Finding the pressure that gives Ga2In4Sb3As3 (Amm2) a chosen volume per atom

Here we search for one setting. What pressure brings the volume per atom of Ga2In4Sb3As3 (Amm2) to 22.918 Å³? We accept any result within 0.100 Å³. The runs use CP2K with PBE+D4. Our choice is limited to 0, 1.5, 3, 4.5 and 6 GPa. Any other setting is outside what we can compute.

Run one, at 0 GPa, gives 24.372 Å³.

Physics tells us that pressure lowers the volume per atom. The value is too high, so we step to 1.5 GPa. The result is 23.622 Å³.

A linear estimate from the last two runs puts the target near 2.9 GPa. We take the closest setting we have, 3 GPa. The result is 22.986 Å³.

That is within the tolerance, so the search ends.